Using VASP with LDA, we screen 8 crystals of space group P4/nmm one by one for a degree of spin polarisation near the Fermi level of 98.59 % within 4.00 %.

Each candidate's mean nearest-neighbour distance, taken from earlier calculations, is listed in the table.

\begin{tabular}{lr}
\hline
candidate & mean nearest-neighbour distance (Å) \\
\hline
CeZnSbO & 2.507 \\
PrClO & 2.535 \\
NdZnSbO & 2.485 \\
CoWAs & 2.342 \\
CdCoO2 & 2.035 \\
NdFeAsO & 2.267 \\
CrCoAs & 2.335 \\
CoRuAs & 2.323 \\
\hline
\end{tabular}

Earlier results show that crystals of space group P4/nmm with a larger mean nearest-neighbour distance mostly have a higher degree of spin polarisation near the Fermi level. The selection follows this trend.

For CdCoO2, the first candidate, the degree of spin polarisation near the Fermi level is 75.12 %. This is too low, so a crystal with a larger mean nearest-neighbour distance follows: NdFeAsO (2.267 Å), giving 89.43 %. To raise the result, the next candidate has a larger mean nearest-neighbour distance: CoRuAs at 2.323 Å, yielding 5.63 %. The result of CoRuAs moved away from the target, against the rule of thumb, so the mean nearest-neighbour distance is not all that counts. The search continues. Since the value lies below the target, we turn to PrClO, whose mean nearest-neighbour distance is larger at 2.535 Å. It gives 100.00 %. This crystal is the one sought, and the search ends.